## Search for a target density among crystals of the CdI2 type

To find which of 11 crystals of the CdI2 type reaches a density of 6.44 g/cm³ to within 0.40 g/cm³, candidates were calculated in turn using PBE as implemented in the unnamed plane-wave code.

The candidates are listed below together with their known mean atomic masses.

| candidate | mean atomic mass (u) |
|---|---|
| CrO2 | 28 |
| Zn2O | 49 |
| ScSi2 | 34 |
| CdW2 | 160 |
| TaSi2 | 79 |
| Sr2Ru | 92 |
| CsTi2 | 76 |
| La2Ir | 157 |
| Sn2Te | 122 |
| K2Au | 92 |
| WMo2 | 125 |

For crystals of the CdI2 type, earlier calculations indicate that the density is mostly higher where the mean atomic mass is higher. The search made use of this.

1. The initial candidate, K2Au, has a calculated density of 2.92 g/cm³.
2. Since the value falls short of the target, the next candidate is WMo2, whose mean atomic mass is higher at 125 u. Its result is 13.08 g/cm³.
3. This is too high, so a crystal with a lower mean atomic mass is taken next: Sn2Te, with a mean atomic mass of 122 u. It gives 6.54 g/cm³.

This crystal is therefore the one that was sought, and the search ended there.